One by one, 10 crystals of two elements are calculated with HSE06 in the unnamed code, with the goal of finding a minimum direct gap of 0.8 eV within 0.2 eV.

Each candidate's mean nearest-neighbour distance is known from earlier calculations. These values are shown below.

\begin{tabular}{lr}
\hline
candidate & mean nearest-neighbour distance (Å) \\
\hline
SiO2 (rutile) & 1.76 \\
Sc2Se3 (Pnma) & 2.75 \\
InTe (I4/mcm) & 3.02 \\
ZnS (P3m1) & 2.35 \\
CdSe (R3m) & 2.66 \\
BaSi2 (Pnma) & 2.73 \\
NbO2 (I4\_1/a) & 1.95 \\
Ga2Te5 (I4/m) & 2.70 \\
Ta2O5 (C2/c) & 1.89 \\
ZnTe (P6\_3mc) & 2.66 \\
\hline
\end{tabular}

Earlier results for crystals of two elements show that those with a larger mean nearest-neighbour distance mostly have a smaller minimum direct gap. This trend guides the choice among the candidates.

We begin with InTe, for which the calculation gives 0.4 eV. That falls short of the target, which points to a smaller mean nearest-neighbour distance. The next candidate is Sc2Se3 (2.75 Å), and it yields 0.9 eV. The search thus ends with this crystal, which matches the target of 0.8 eV within the tolerance. In total it took two runs.